# Strain along [110] under uniaxial stress as a control on the uniaxial stress of TiRu (CsCl type)

At which strain along [110] under uniaxial stress does the uniaxial stress of TiRu (CsCl type) come to 5.48 GPa, within 0.60 GPa? Calculations with PBE in VASP 6.6.1 are used to answer this. Runs are possible at -2.4, -1.2, +1.2 and +2.4 % only, so the answer has to be one of these settings.

A first run is made at -1.2 % and gives -3.03 GPa.

With the value too low, the choice of the next setting follows from the fact that more stretching needs more tensile stress. It is +1.2 %, with a result of 2.97 GPa.

The last two runs, joined by a straight line, point to about +2.2 %. The run is made at +2.4 %, the nearest available setting, with a result of 5.82 GPa.

This is within the tolerance, and the search ends after three runs.

Below, the runs are collected in the order in which they were performed.

```
strain (%)  uniaxial stress (GPa)
-1.2                        -3.03
1.2                          2.97
2.4                          5.82
```